### Which pressure gives the wanted lattice parameter a for LaYGa2O6 (P4/mmm)

Question: at which pressure does the lattice parameter a of LaYGa2O6 (P4/mmm) come to 3.8621 Å, within 0.0020 Å? I answer it with PBE calculations in VASP 6.6.1. My choice is limited to 0, 2, 4 and 6 GPa.

At 0 GPa the result is 3.8757 Å. The value so far is too high. Since pressure usually shortens the lattice parameters, I moved to 4 GPa, which gave 3.8486 Å.

From a straight line through the last two runs: about 2.0 GPa. Next run at 2 GPa, the closest I can use. Result: 3.8619 Å. That meets the target of 3.8621 Å, and I end the search.